We require the strain along [11-20] under uniaxial stress that brings the density of Mo4Te6SeS (P3m1) to 7.34 g/cm³ (tolerance 0.01 g/cm³). Runs were made with VASP at the rev-vdW-DF2 level. For this study, calculations are possible at 0, +0.75, +1.5 and +2.25 % and at no other setting.

At 0 % the result is 7.37 g/cm³. The value so far is too high. Since stretching a crystal usually lowers its density, the next setting is +1.5 %, on the side this indicates. It gives 7.31 g/cm³. On a linear estimate the target lies at roughly +0.75 %, so the next run was at +0.75 %. It gives 7.34 g/cm³. This meets the target of 7.34 g/cm³ within tolerance. The search is complete after three runs.